This part of the data set records a search for the share of Si replaced by Sn that brings the mean nearest-neighbour distance of Si (P6_3/mmc) to 2.681 Å, to within 0.030 Å, using calculations with PBE in the unnamed plane-wave code. Because runs are possible only at 0, 25, 50, 75 and 100 %, any setting outside this list lies beyond what the data set can address.

Starting at 100 %, the value obtained is 2.876 Å. The search began at one end of the settings, where the result turned out too high. Only one direction was left open after that, and the following run, at 50 %, gave 2.624 Å. With the target enclosed by the runs at 50 % and 100 %, the search continues at 75 %, a setting between them, where the result is 2.699 Å. This meets the target of 2.681 Å within the tolerance, and the search stopped after three runs in total.